At which strain along the line at right angles to a shortest lattice vector under uniaxial stress does the minimum direct gap of InS (single layer) reach 1.656 eV, within 0.009 eV? Calculations with PBE in FLEUR answer this. We can run the calculation at -1.5, -0.75, 0, +0.75 and +1.5 % only.

Start at 0 %. The result is 1.750 eV. This is too high. One run does not show which way to go. So a second run is made at -0.75 %. It gives 1.794 eV. A straight line through the last two runs reaches the target at about +1.60 %. The nearest available setting is +1.5 %. It gives 1.656 eV. The result is close enough to 1.656 eV. The search ends after three runs.

For reference, the table below shows each run in turn.

```
strain (%)  minimum direct gap (eV)
0                             1.750
-0.75                         1.794
1.5                           1.656
```